### Screening crystals of space group Pm that contain selenium for a target bulk modulus

The task is to find which of 16 crystals of space group Pm that contain selenium has a bulk modulus of 57.68 GPa, within 1.00 GPa. The bulk modulus is calculated for one candidate at a time with PET-OMat-S+D3(BJ) in UPET. For each candidate, the mean nearest-neighbour distance from earlier calculations is given in the following table.

```json
[
  {"candidate": "GaIn3SeS3", "mean nearest-neighbour distance (Å)": 2.4873},
  {"candidate": "Bi4SeS3Cl4", "mean nearest-neighbour distance (Å)": 2.7441},
  {"candidate": "Sb4Te3Se3", "mean nearest-neighbour distance (Å)": 2.7750},
  {"candidate": "Bi4Se3SCl4", "mean nearest-neighbour distance (Å)": 2.8052},
  {"candidate": "AlGaIn2Te2Se2", "mean nearest-neighbour distance (Å)": 2.5849},
  {"candidate": "Zn3HgSe4", "mean nearest-neighbour distance (Å)": 2.4751},
  {"candidate": "Mg4Zn4TeSe7", "mean nearest-neighbour distance (Å)": 2.5065},
  {"candidate": "GaIn3Se2S2", "mean nearest-neighbour distance (Å)": 2.5072},
  {"candidate": "Mo4Te3SeS4", "mean nearest-neighbour distance (Å)": 2.4846},
  {"candidate": "GaIn3Se4", "mean nearest-neighbour distance (Å)": 2.5901},
  {"candidate": "ZrSnSe2S2", "mean nearest-neighbour distance (Å)": 2.5985},
  {"candidate": "WMoTe2Se2", "mean nearest-neighbour distance (Å)": 2.5932},
  {"candidate": "GaSb3Te4Se2", "mean nearest-neighbour distance (Å)": 2.8529},
  {"candidate": "BiSbTe2Se", "mean nearest-neighbour distance (Å)": 2.9613},
  {"candidate": "MgCdHg2SeS3", "mean nearest-neighbour distance (Å)": 2.5149},
  {"candidate": "Mn3HgSeS3", "mean nearest-neighbour distance (Å)": 2.4392}
]
```

Among crystals of space group Pm that contain selenium, a larger mean nearest-neighbour distance has in earlier results mostly gone with a lower bulk modulus, and the choice is made accordingly. The first calculation, for GaIn3Se2S2, gives 29.26 GPa. Since the value falls short of the target, the search moves to a smaller mean nearest-neighbour distance and takes Mn3HgSeS3 (2.4392 Å). Its result is 56.99 GPa. With this result the target of 57.68 GPa is met within the tolerance, and the search among the crystals ends here.